# Selecting from crystals that contain manganese by maximum atomic spin moment

This search looks for a crystal with a maximum atomic spin moment of 3.267 μB, within 0.050 μB, among 12 crystals that contain manganese. The maximum atomic spin moment is calculated with optB86b-vdW in VASP, one candidate at a time. The table below gives the known mean nearest-neighbour distance of each candidate. The values are taken from earlier calculations.

```
candidate              mean nearest-neighbour distance (Å)
MnGaPt (P6_3/mmc)                                    2.560
MnCo (CsCl type)                                     2.447
MnNiGe (P6_3/mmc)                                    2.432
MgMnBi (half-Heusler)                                2.827
MnAl (CsCl type)                                     2.535
Mn3Al (I4/mmm)                                       2.541
MnNi4Ge3 (Im-3m)                                     2.519
MnPd (P4/mmm)                                        2.687
MnGaPd2 (Heusler)                                    2.658
MnCuSb (half-Heusler)                                2.612
MnFeNi2Ge2 (P-6m2)                                   2.410
Mn3GaCo3Sn (P4mm)                                    2.479
```

In earlier results for crystals that contain manganese, the mean nearest-neighbour distance and the maximum atomic spin moment mostly rise together. Candidates with a larger mean nearest-neighbour distance are therefore expected to have a larger maximum atomic spin moment. This guides the choice. The search starts with MnAl. The result is 1.840 μB. The value is too low. MgMnBi is calculated next, because its mean nearest-neighbour distance of 2.827 Å is larger. The result is 3.458 μB. The result lies above the target. The search moves to a smaller mean nearest-neighbour distance. The next candidate is MnPd, with 2.687 Å. It yields 3.653 μB. The rule of thumb fails for MnPd, whose result moved away from the target. This shows that the mean nearest-neighbour distance does not explain everything. The search proceeds. Since the value is too high, the next crystal needs a smaller mean nearest-neighbour distance. MnCuSb has a mean nearest-neighbour distance of 2.612 Å. Its calculated value is 3.855 μB. The result for MnCuSb does not follow the rule of thumb. It lies further from the target. Other factors besides the mean nearest-neighbour distance matter. Since the value is too high, the next crystal needs a smaller mean nearest-neighbour distance. Mn3Al has a mean nearest-neighbour distance of 2.541 Å. Its calculated value is 2.450 μB. The linear estimate through the last two points is a mean nearest-neighbour distance of about 2.582 Å. No remaining candidate matches it exactly. MnGaPt is nearest, at 2.560 Å, and gives 3.298 μB. This crystal is the one that was looked for. The search ends here.